Which of 9 crystals that contain palladium has a density of states near the Fermi level of 0.33 states/eV per atom, within 0.03 states/eV per atom? I calculated the density of states near the Fermi level with PW91 in VASP, one candidate at a time. The structures used here were relaxed beforehand with PBE. For all candidates, the mean atomic mass was known beforehand. It is listed here.

```
candidate           mean atomic mass (u)
Zr3CoPd2Ge3 (Amm2)                 84.81
MnFePd6 (Fm-3m)                    93.66
NiPdSiGe (Pmn2_1)                  66.46
Pd2Si (I4/mmm)                     80.31
PdSi (Pnma)                        67.25
PdPt3 (Cu3Au type)                172.91
ZnPd3 (P6_3/mmc)                   96.16
Ti3CoPd2Ge3 (Amm2)                 70.36
HfCo2PdSi4 (Pm)                    64.39
```

Among crystals that contain palladium, earlier results show that those with a higher mean atomic mass mostly have a higher density of states near the Fermi level. I used this to guide the choice. I started with Ti3CoPd2Ge3, which gives 0.80 states/eV per atom. Since the result is too high, the next candidate has a lower mean atomic mass. I chose NiPdSiGe (66.46 u), which gives 0.28 states/eV per atom. Since the result is too low, the next candidate has a higher mean atomic mass. I chose PdSi (67.25 u), which gives 0.29 states/eV per atom. Outcome of the search: no crystal found. Judging from the results and the rule I followed, the mean atomic mass of the wanted crystal should lie between 67.25 u and 70.36 u, yet no remaining candidate has a value there. Closest result: PdSi, 0.29 states/eV per atom.